Which of 14 crystals of space group P3m1 has a density of states near the Fermi level of 0.105 states/eV per atom, to within 0.020 states/eV per atom? Calculations with WC in SIESTA, one candidate at a time, answer this.

The volume per atom of each candidate is already known from earlier calculations and is listed below.

```
candidate  volume per atom (Å³)
TaWN                       12.7
CoCu5Ag2                   12.8
InNi2CuSb                  15.8
Ge5Sn                      25.4
InNi2AuSb                  17.0
Si5Ge2C3                   13.8
Sn2SeS                     26.7
HfTiTaN3                   10.5
InAuPdSb                   21.5
InNi2AgSb                  17.0
InNiAuSn                   19.3
AlNiCu                     12.0
Ta2NbMoP4                  15.3
Ge2Pb5C3                   23.3
```

For crystals of space group P3m1, previous results suggest that the density of states near the Fermi level is usually lower when the volume per atom is larger. This steers the search.

For Ta2NbMoP4, the first candidate, the calculated density of states near the Fermi level is 0.318 states/eV per atom. This is above the target, so we move to a crystal with a larger volume per atom, namely Ge2Pb5C3 (23.3 Å³), which gives 0.293 states/eV per atom. Since the value is too high, a crystal with a larger volume per atom comes next. That is Sn2SeS, at 26.7 Å³, and it yields 0.115 states/eV per atom. That matches the target of 0.105 states/eV per atom, and the search stops after three runs.